For ReWTe4 (P-6m2), the question is which pressure gives a mean nearest-neighbour distance of 2.690 Å, with a tolerance of 0.002 Å. The runs use r2SCAN+rVV10 in VASP 6.6.1. Calculations are available only at 0, 1.5, 3 and 6 GPa.

A first run at 0 GPa yields 2.708 Å. The value found up to this point is too high. Pressure usually brings the atoms closer together, so the search moves to 3 GPa, where the result is 2.694 Å.

The last step went the right way but not far enough, so the next run is at 6 GPa, further on. It gives 2.682 Å. The search ends without a match. Between 3 GPa and 6 GPa, two adjacent settings, the result crosses the target of 2.690 Å, although neither comes within the tolerance. Of the two, 3 GPa comes closest with 2.694 Å. Interpolating linearly gives a setting of about 4.0 GPa.

The following table gives every run mentioned above, listed in the order they were made.

```
pressure (GPa)  mean nearest-neighbour distance (Å)
0                                             2.708
3                                             2.694
6                                             2.682
```